Strain along [001] under uniaxial stress as a control parameter for the uniaxial stress of Ba3Ti2SnO9 (P4/mmm)

Calculations with PBE in VASP are used to locate the strain along [001] under uniaxial stress at which Ba3Ti2SnO9 (P4/mmm) has a uniaxial stress of -3.861 GPa, within 0.400 GPa. Calculations are available only at -1.6, -0.8, +0.8 and +1.6 %.

At +1.6 %, the starting point, the value is 3.255 GPa. So far the value is too high. It is known that more stretching needs more tensile stress. The next run accordingly used -0.8 % and obtained -1.829 GPa.

A straight line through the last two runs reaches the target at about -1.76 %. The nearest available setting is -1.6 %, which gives -3.806 GPa. The value falls within the tolerance, which ends the search after three runs.